Goal for Ba3Al2Si2 (Immm): find the biaxial strain in the (010) plane that gives a mean nearest-neighbour distance of 2.975 Å, to within 0.002 Å. Runs are done in CP2K at the PBE+D3 level. Runs can be done only at 0, +1, +2 and +3 %.

Starting at +1 %, the calculation gives 2.961 Å.

So far the value is too low. Known from physics: stretching a crystal usually moves its atoms apart. Next run uses +2 % and gives 2.974 Å.

That is within the tolerance of the target, so the search stops here.